At which thickness of a film with (110) faces does the minimum direct gap of InN (zinc blende) equal 0.492 eV, within 0.020 eV? The question is answered by PBE+D4 calculations in CP2K. Before these calculations, the structures had been relaxed with PBE. No settings other than 5.3, 7.1, 8.9 and 10.7 Å are accessible to calculation.

A first calculation at 10.7 Å gives a value of 0.433 eV. The value from the first run was too low, and that run already used an extreme setting. So the search can only go one way. 7.1 Å comes next and gives 0.685 eV. Since the target falls between the values at 7.1 Å and 10.7 Å, a run is made at 8.9 Å, which lies between these settings. It yields 0.478 eV. This satisfies the tolerance. In total the search comprised three runs.